At which pressure does the maximum zone-centre phonon frequency without LO shift of LaYO3 (P3m1) come to 520.8 cm⁻¹ within 3.0 cm⁻¹? This was determined from a series of PBEsol calculations performed with Quantum ESPRESSO 7.5. Runs are available at 0, 5, 10 and 20 GPa and at no other settings.

We began at 20 GPa, which yields 546.9 cm⁻¹. Since the first run was made at an extreme setting and the value obtained was too high, the remaining settings all lie on one side. Of these, 10 GPa is the next, and it gives 522.3 cm⁻¹. This lies within the tolerance, and the search ends here.